# Dependence of the Fermi velocity of Ge2SnAs (Pmm2) on pressure

This section determines the pressure required for Ge2SnAs (Pmm2) to reach a Fermi velocity of 9.70 ×10⁵ m/s within 0.01 ×10⁵ m/s. All runs were performed in VASP 6.6.1 at the PBEsol level. Runs can be carried out at 0, 2, 4 and 8 GPa and at no other settings.

The first setting tested was 0 GPa, giving 9.55 ×10⁵ m/s. A value that was too low was obtained with the first run, which used an extreme setting. Settings on one side only are left to be tried. 4 GPa was run next and yielded 9.70 ×10⁵ m/s. This is within the tolerance of the target, and the search was ended after two runs.